The biaxial strain in the (001) plane is sought at which the density of SrIr2 (cubic Laves) comes to 13.632 g/cm³ (tolerance 0.040 g/cm³). Method: PBEsol in GPAW. The available settings are -3, -1.5, 0, +1.5 and +3 %, and no others.

At -3 %: 14.375 g/cm³.

Value too high. Since stretching a crystal usually lowers its density, next: 0 %, giving 14.036 g/cm³.

A straight line through the last two runs reaches the target near +3.6 %. The nearest available setting, +3 %, gives 13.653 g/cm³.

This matches 13.632 g/cm³ within the tolerance. The search ends after three runs.